The question was at which biaxial strain in the (0001) plane the mean nearest-neighbour distance of Al2O3 (R-3c) reaches 1.809 Å, within 0.001 Å. We answered it with rigid-ion Morse calculations in LAMMPS. The possible settings were -1.6, -0.8, 0, +0.8 and +1.6 %, and runs were restricted to these.

The first run, at 0 %, gave 1.816 Å.

Because stretching a crystal usually moves its atoms apart and the last result was too high, the next setting followed directly: -0.8 %. Its run gave 1.809 Å. With that, the target was met and the search was closed.